# Target mean nearest-neighbour distance for PtTe (R-3m): a scan over biaxial strain in the (0001) plane

The aim is to find the biaxial strain in the (0001) plane at which the mean nearest-neighbour distance of PtTe (R-3m) reaches 2.626 Å, within 0.001 Å. Calculations with rev-vdW-DF2 in VASP 6.6.1 answer this. The set of possible settings was limited to 0, +0.5, +1 and +1.5 %.

The first run, at 0 %, gives 2.621 Å. The value obtained so far is too low. Since stretching a crystal usually moves its atoms apart, the search moves to +0.5 %. This run gives 2.625 Å. The result is within the tolerance. No further runs are needed.